**Finding the biaxial strain in the (10-10) plane at which Nb3Co3SiGe2 (P-62m) reaches a given mean nearest-neighbour distance**

To find the biaxial strain in the (10-10) plane that gives Nb3Co3SiGe2 (P-62m) a mean nearest-neighbour distance of 2.4022 Å within 0.0020 Å, I ran PBEsol calculations in VASP 6.6.1. The available settings for runs are -3, -2, -1 and 0 %, and no others.

Run one, at 0 %: 2.4395 Å. The value so far is too high. Since stretching a crystal usually moves its atoms apart, the next run was -1 %, which gave 2.4262 Å. A linear estimate through the last two runs gives about -2.8 %. -3 % is the nearest setting there, with 2.4014 Å. That is within the tolerance of the target, so the search ends here.

The runs above, in the order they were done:

| strain (%) | mean nearest-neighbour distance (Å) |
|---|---|
| 0 | 2.4395 |
| -1 | 2.4262 |
| -3 | 2.4014 |